Matching the density of Ti2TaAl6 (C222) to a target by changing the pressure

We search for the pressure that brings the density of Ti2TaAl6 (C222) to 5.0 g/cm³ ± 0.1 g/cm³. All runs use PET-MAD-S 1.6 in UPET. Only the settings 0, 5, 10 and 20 GPa can be used.

A first calculation at 20 GPa yields 5.7 g/cm³. The value so far is too high. Since pressure raises the density, the next setting is 10 GPa. It gives 5.4 g/cm³. A straight line through the last two runs reaches the target at about -3.3 GPa. The nearest available setting is 0 GPa. It gives 4.9 g/cm³. This is within the tolerance, so the search ends.